This entry searches for the pressure at which Pb3Te2Se (P-3m1) has a volume per atom of 32.09 Å³, within 0.10 Å³. All runs use PBE in VASP 6.6.1. Runs are available only at 0, 1, 2 and 3 GPa.

Starting at 0 GPa gives 33.54 Å³. The value so far is too high. Since pressure lowers the volume per atom, the next setting is 2 GPa. It gives 32.09 Å³. This meets the target of 32.09 Å³. No further runs.